The question was which pressure brings the lattice parameter c of HfZn2SnO6 (R3) to 13.688 Å, give or take 0.030 Å. I answered it with PBEsol runs in GPAW 26.7.0. Keep in mind that the settings are limited to 0, 4, 8 and 16 GPa.

First I tried 0 GPa. The result was 14.186 Å. We are too high at this point. It is known that pressure usually shortens the lattice parameters. That points to 4 GPa, which gives 14.052 Å. A straight line through the two latest results hits the target near 14.9 GPa. The nearest setting is 16 GPa, and there the result was 13.683 Å. This lies within the tolerance of the target. The search took three runs.